## Finding a target density among crystals of space group P6/mmm

Which of these 14 crystals of space group P6/mmm reaches a density of 17.34 g/cm³, to within 0.60 g/cm³? Candidates were calculated one by one, BLYP in VASP. Candidates with their known mean atomic mass:

```
candidate  mean atomic mass (u)
K                         39.10
B                         10.81
Rb                        85.47
Se                        78.97
Re                       186.21
W                        183.84
Nb                        92.91
Sc                        44.96
Mn                        54.94
TiB2                      23.16
ZrB2                      37.61
Mg                        24.30
Ru                       101.07
HfB2                      66.70
```

In crystals of space group P6/mmm, the mean atomic mass and density have mostly moved together in earlier results: a higher mean atomic mass, a higher density. That is used to pick the next candidate. First candidate: Mn, with a density of 8.15 g/cm³. Too low, so next a crystal with a higher mean atomic mass: Ru (101.07 u), which gives 11.31 g/cm³. The result is too low. W, whose mean atomic mass is 183.84 u and so higher, gives 17.70 g/cm³. That is close enough to 17.34 g/cm³ to be within the tolerance, so this crystal is the one sought.